The goal is the share of Hf replaced by Zr at which Hf4CN3 (Cmmm) has a volume per atom of 12.06 Å³, to within 0.03 Å³. Each run uses r2SCAN in the unnamed plane-wave code. The choice of setting is limited to 0, 25, 50, 75 and 100 %.

The first setting tried is 100 %. It yields 12.32 Å³. The result is too high, and the first run sat at the edge of the range. So only one direction is left. Running 50 % gives 12.07 Å³. The target is 12.06 Å³, and this result lies within the tolerance. We stop here.